## Screening crystals that contain nickel for a target density

The search covers 10 crystals that contain nickel for a density of 7.20 g/cm³ ± 0.20 g/cm³. Each candidate is calculated separately with PBE in VASP.

The candidates, with their known mean atomic mass:

```
candidate	mean atomic mass (u)
In2Ni3Cu2Ag (Pmm2)	80.09
Co2NiPdO4 (P2/m)	43.37
Li3AlNi3O8 (R-3m)	23.46
MnFeNiPt (Pmmm)	91.14
Ni5Cu3 (I4/mmm)	60.51
Fe4Co3Ni3Pd2 (P321)	65.76
Na5NiSO2 (P4/mmm)	26.41
AlGaNi2 (P4/mmm)	53.52
FeCo2Ni (P-6m2)	58.10
FeNi6 (C2/m)	58.29
```

For crystals that contain nickel, earlier results link a higher mean atomic mass to a higher density in most cases. This trend guides which candidate comes next.

1. Candidate one, Ni5Cu3, yields 8.94 g/cm³.
2. To bring the value down, Co2NiPdO4 (mean atomic mass 43.37 u, so lower) is tried: 7.11 g/cm³.

With this result inside the tolerance, this crystal is the answer. The search ends.